This search uses r2SCAN in the unnamed plane-wave code to find the biaxial strain in the (11-20) plane at which GeSn2Te3 (P-3m1) reaches a strain normal to the plane of -0.613 % within 0.100 %. Runs were not possible at arbitrary settings. We could use -2, -1, +1 and +2 % and no others.

To start, we try -1 %, which gives 0.588 %. The result so far is too high. Since a crystal that is stretched in a plane usually gets thinner across it, the next setting should lie on the side that corrects this, so we ran +2 %, which gave -1.218 %.

From a linear estimate based on the last two runs, about +1.0 % should reach the target. The closest setting available is +1 %, giving -0.587 %. This meets the target within the tolerance, and the search stops here. All together, three runs were made.

All runs mentioned so far appear below, listed in the order they were made.

\begin{tabular}{lr}
\hline
strain (\%) & normal strain (\%) \\
\hline
-1 & 0.588 \\
2 & -1.218 \\
1 & -0.587 \\
\hline
\end{tabular}